Among 14 crystals of two elements, a density of 6.753 g/cm³ (tolerance 0.500 g/cm³) is sought. Each candidate is calculated in turn with PET-OMat-S using UPET 0.3.1.

The following table gives the known mean atomic mass of every candidate.

```
candidate	mean atomic mass (u)
AlMo2 (fluorite)	72.96
CuAg (P2_1/m)	85.71
FePd9 (P-6m2)	101.36
Ta5Ag3 (C2/m)	153.55
Al2Cu (I4/mcm)	39.17
CuRh (WC type)	83.23
TaW3 (Ama2)	183.12
KC8 (P6/mmm)	15.02
VW (P4/mmm)	117.39
FeCo5 (P2/m)	58.42
ScCu2 (I4_1/amd)	57.35
MnF2 (P4_2/mnm)	30.98
TaCu (NiAs type)	122.25
AlRe2 (I4/mmm)	133.13
```

Earlier results for crystals of two elements show that those with a higher mean atomic mass mostly have a higher density. This guides the choice. First calculated: TaCu, at 12.374 g/cm³. Too high. The next choice is FeCo5, whose mean atomic mass is lower at 58.42 u. It yields 8.809 g/cm³. A straight line through the last two results puts the target at a mean atomic mass of about 21.61 u. Of the remaining candidates, KC8 comes nearest, with 15.02 u. It gives 1.971 g/cm³. Linear estimate: mean atomic mass about 45.37 u. Nearest remaining candidate: Al2Cu, at 39.17 u. Result: 4.373 g/cm³. A linear estimate from the last two results gives a mean atomic mass of about 63.10 u. The closest remaining candidate is ScCu2 (57.35 u), which yields 6.259 g/cm³. The target value 6.753 g/cm³ is met by this crystal, and the search stops.